Search for a specific mean nearest-neighbour distance among crystals of space group P4/mmm

The question is which of 11 crystals of space group P4/mmm has a mean nearest-neighbour distance of 2.627 Å, within 0.020 Å. The mean nearest-neighbour distance was calculated for one candidate at a time, with PBEsol in the unnamed plane-wave code. Each candidate's mean atomic mass, which was available beforehand, is given below.

| candidate | mean atomic mass (u) |
|---|---|
| Ba2InAsO6 | 56.04 |
| ZnPtTeSe | 116.76 |
| CaF2 | 26.02 |
| TiSnPb2O6 | 67.70 |
| V2Ni2N | 46.66 |
| Hf3TiN4 | 79.92 |
| Ta2Al5Cu | 70.04 |
| In2Ni | 96.11 |
| LiLaGa6 | 70.52 |
| NbPb2BiO6 | 81.23 |
| MgZn2Cu | 54.65 |

As a guide, earlier results for crystals of space group P4/mmm suggest that a higher mean atomic mass usually goes with a larger mean nearest-neighbour distance, and candidates are chosen on that basis.

The calculation for NbPb2BiO6, the first candidate, gives 2.224 Å. That is too low, so the next candidate should have a higher mean atomic mass: ZnPtTeSe, at 116.76 u. It gave 2.695 Å. A linear estimate from the last two points places the target near a mean atomic mass of 111.63 u. The closest remaining candidate is In2Ni, at 96.11 u, which yielded 2.654 Å. After three runs, the search has not found a suitable crystal. The results and the guiding rule place the wanted mean atomic mass between 81.23 u and 96.11 u, yet no candidate left to try lies in that interval. The nearest value came from In2Ni, with 2.654 Å.